Among 9 crystals of space group R3m, a crystal is sought whose minimum direct gap equals 0.62 eV, within 0.03 eV. Each candidate is calculated in turn with PBEsol in the unnamed plane-wave code. Each candidate's volume per atom, from earlier calculations, appears in the table below.

\begin{tabular}{lr}
\hline
candidate & volume per atom (Å³) \\
\hline
Zn2Cd2SeS3 & 22.689 \\
Mg2Zn3O5 & 11.837 \\
Mg2Zn3Se5 & 23.806 \\
Al5B2Sb2As5 & 21.433 \\
Mg2Zn3S5 & 20.493 \\
ScZn3InO6 & 12.339 \\
Cd2SeS & 26.369 \\
MgCd4Te3Se2 & 31.428 \\
Ga7As5P2 & 21.903 \\
\hline
\end{tabular}

For crystals of space group R3m, earlier results indicate that the minimum direct gap is mostly smaller where the volume per atom is larger. This trend guides the choice.

The first candidate is MgCd4Te3Se2, with a calculated minimum direct gap of 0.26 eV. Too low a result leads to Cd2SeS, a candidate with a smaller volume per atom (26.369 Å³). The calculation gives 0.63 eV. Since its value falls within the tolerance, this crystal is the one sought.